**Screening crystals that contain tungsten for a desired density of states near the Fermi level**

Among 9 crystals that contain tungsten, one with a density of states near the Fermi level of 0.63 states/eV per atom within 0.01 states/eV per atom is sought. Candidates are calculated one after the other with LDA using FLEUR. The crystal structures used in these calculations had previously been relaxed with PBEsol. Each candidate is listed below together with its mean atomic mass, which is already known.

```
candidate  structure  mean atomic mass (u)
AlNi2W       Heusler                  82.1
WMo           P4/nmm                 139.9
VW3CN3          P3m1                  82.1
WP          wurtzite                 107.4
TaW        CsCl type                 182.4
Pt6WMo2         C2/m                 171.8
NbWMo2          Cmmm                 117.2
TiAl6W        P4/mmm                  49.2
BaSrW2O6       Fm-3m                  68.9
```

For crystals that contain tungsten, previous results suggest that the mean atomic mass and the density of states near the Fermi level tend to rise together: those with a higher mean atomic mass mostly have a higher density of states near the Fermi level. This serves as a guide in the present search. As the first candidate, NbWMo2 is calculated, yielding a density of states near the Fermi level of 0.46 states/eV per atom. This value is too low, so a crystal with a higher mean atomic mass is considered next: Pt6WMo2, whose mean atomic mass is 171.8 u. It gives 0.55 states/eV per atom. Since the result falls short of the target, the next candidate is chosen with a higher mean atomic mass. This is TaW, with a mean atomic mass of 182.4 u, and its calculation yields 0.66 states/eV per atom. The search ends here without success. On the basis of the results so far and the rule that directed the search, the wanted crystal would have a mean atomic mass between 171.8 u and 182.4 u. Among the candidates not yet tried, none lies in this interval. The closest value reached was TaW's, 0.66 states/eV per atom.